Screening crystals of four elements for a target band gap

We are looking for a crystal with a band gap of 2.07 eV, give or take 0.10 eV, among 13 crystals of four elements. Each candidate is calculated in turn with r2SCAN, using VASP. For each candidate, the formation energy from previous calculations is listed below.

```
candidate	formation energy (eV/atom)
KNaHCl (I-4m2)	-1.138
Al10GaInAs12 (Amm2)	-0.591
Ni3Cu2PdSn2 (Pn-3m)	-0.140
SrMg2AsP (P4mm)	-1.015
ScAl3Ga2N6 (C2/m)	-1.143
TaVIr2O8 (Cmm2)	-1.948
ZrHfTi6O16 (Pmmm)	-3.455
In2BAsP2 (Imm2)	-0.180
Li2Cu2TeSe (P4mm)	-0.682
CdHgSn2Se2 (Pccm)	-0.236
LaZrNO2 (Pmma)	-2.978
Hf3Rh3SiGe2 (P-6)	-0.991
Ga6Sb2AsP3 (Pm)	-0.356
```

Previous results suggest that, for crystals of four elements, the band gap is mostly smaller where the formation energy is higher. Candidates are picked with this in mind.

First up is ScAl3Ga2N6, which gives 3.42 eV.

Too high. Moving to a higher formation energy, we try In2BAsP2 (-0.180 eV/atom), which gives 0.56 eV.

The last two results, joined by a straight line, point to a formation energy of about -0.688 eV/atom. Running Li2Cu2TeSe (-0.682 eV/atom), the nearest remaining, gives 1.19 eV.

Linear estimate from the last two results: a formation energy of about -1.383 eV/atom. The closest remaining candidate is KNaHCl, at -1.138 eV/atom, which gives 4.20 eV.

On a straight line through the last two results, the target would lie at a formation energy of roughly -0.815 eV/atom. Among the remaining candidates Hf3Rh3SiGe2 comes closest, with -0.991 eV/atom. It gives 0.00 eV.

That is too low, so a crystal with a lower formation energy is next: SrMg2AsP, whose formation energy is -1.015 eV/atom. It gives 2.01 eV.

This crystal is the one sought, and the search ends.